### Picking out one of the crystals of space group P6_3mc that contain carbon by its lattice parameter c

This search asks which of 8 crystals of space group P6_3mc that contain carbon reaches a lattice parameter c of 15.04 Å, within 0.20 Å. We use r2SCAN+D3(BJ) in VASP 6.6.1 and calculate one candidate at a time. To guide the search, we can use the mean atomic mass of each candidate, which is already known and given in the table.

| candidate | mean atomic mass (u) |
|---|---|
| TaBiC2 | 103 |
| VBiC2 | 71 |
| NbSbC2 | 60 |
| SiSnC2 | 43 |
| TaSbC2 | 82 |
| GeSiC2 | 31 |
| NbBiC2 | 81 |
| SiPbC2 | 65 |

For crystals of space group P6_3mc that contain carbon, earlier results show that the mean atomic mass and the lattice parameter c mostly rise together, so that a higher mean atomic mass goes with a larger lattice parameter c. We used this trend to pick the next candidate. Our first choice is GeSiC2, with a calculated lattice parameter c of 10.32 Å. That is too low. The next candidate should have a higher mean atomic mass, so we choose TaSbC2, with 82 u, and obtain 14.93 Å. With this result the crystal meets the requirement, and the search stops.